To find the biaxial strain in the (0001) plane that gives W3MoS8 (P-6m2) a mean nearest-neighbour distance of 2.4268 Å (within 0.0020 Å), I ran a series of PBE+D3(BJ) calculations in GPAW. Of all the settings one might want, only 0, +1.5, +3 and +4.5 % can actually be computed.

At 0 % the result is 2.4055 Å.

The value so far is too low. Since stretching a crystal usually moves its atoms apart, the next setting to try is +3 %, which gives 2.4265 Å. That falls within the tolerance around the target, which ends the search.